The question: which of 10 crystals that contain boron has a Grüneisen parameter of 1.114, within 0.040? We calculate the Grüneisen parameter with PBEsol in VASP, one candidate at a time.

Here is the bulk modulus for each candidate, taken from earlier calculations.

| candidate | structure | bulk modulus (GPa) |
|---|---|---|
| InBSb2 | P-4m2 | 62.5 |
| InB3P4 | P-43m | 125.2 |
| AlMoB | Cmcm | 220.9 |
| Hf3TiB8 | P6/mmm | 264.0 |
| CaSnB2O6 | R-3 | 124.1 |
| YCo3B2 | P6/mmm | 225.3 |
| TaV2B6 | R-3m | 302.5 |
| InB3P4 | I-42m | 128.4 |
| B4P3N | Cm | 190.8 |
| BPS4 | I-4 | 39.2 |

Among crystals that contain boron, a higher bulk modulus mostly goes with a larger Grüneisen parameter, according to earlier results. That helps us pick the next candidate. The first candidate is YCo3B2, and its Grüneisen parameter comes out as 1.555. Since the result is above the target, we pick InB3P4 (P-43m), with a lower bulk modulus of 125.2 GPa. Result: 0.752. Going by a straight line through the last two points, a bulk modulus of about 170.3 GPa should hit the target. The nearest candidate left is B4P3N (190.8 GPa), giving 1.103. So this is the crystal we wanted, and the search ends here.